A target estimated Vickers hardness among crystals that contain arsenic

The question is which of 13 crystals that contain arsenic has an estimated Vickers hardness of 6.7 GPa, within 0.1 GPa. I calculated the estimated Vickers hardness with PET-OMat-S+D3(BJ) in UPET, one candidate at a time. Earlier calculations give the following formation energy for the candidates:

| candidate | structure | formation energy (eV/atom) |
|---|---|---|
| In7Sb3As3P | P1 | -0.099 |
| Al2AsP | R3m | -0.487 |
| In5AsP4 | Imm2 | -0.180 |
| Al2In5As6P | Imm2 | -0.224 |
| Al3In3As5P | P3m1 | -0.272 |
| Al4GaAs4P | R3m | -0.414 |
| In4Sb2AsP | P-42m | -0.073 |
| Al4AsP3 | Amm2 | -0.531 |
| Ga4InAs2P3 | P1 | -0.314 |
| GaIn4AsP4 | Cm | -0.210 |
| Al2SbAs | P3m1 | -0.193 |
| In5AsP4 | I-4 | -0.180 |
| Ga5As4P | Cm | -0.310 |

For crystals that contain arsenic, earlier results suggest that those with a higher formation energy mostly have a lower estimated Vickers hardness. That helps narrow down which candidate to try.

I started with Al2SbAs, which gives 4.8 GPa.

Too low. Moving to a lower formation energy, the next candidate is Al2AsP (-0.487 eV/atom), which gives 6.4 GPa.

Since the result is below the target, I picked a crystal with a lower formation energy, Al4AsP3 with -0.531 eV/atom, and got 6.7 GPa.

It's within the tolerance, so this is the one. Total: three runs.